# The density of Cs2CdSnBr5Cl (Amm2) as a function of pressure

Our task is to find the pressure that brings the density of Cs2CdSnBr5Cl (Amm2) to 4.7 g/cm³, within 0.1 g/cm³. Each trial is a calculation with PBEsol, run in VASP 6.6.1. Runs can only be made at 0, 2, 4 and 6 GPa.

Our first run is at 6 GPa. It yields 5.2 g/cm³.

Here the result is too high. Since pressure raises the density, we can tell where to look rather than guess. The next run uses 4 GPa, and it yields 5.0 g/cm³.

That step brought us closer but did not reach the target. We go on to 2 GPa and obtain 4.7 g/cm³.

We are now within the tolerance, and the search is complete.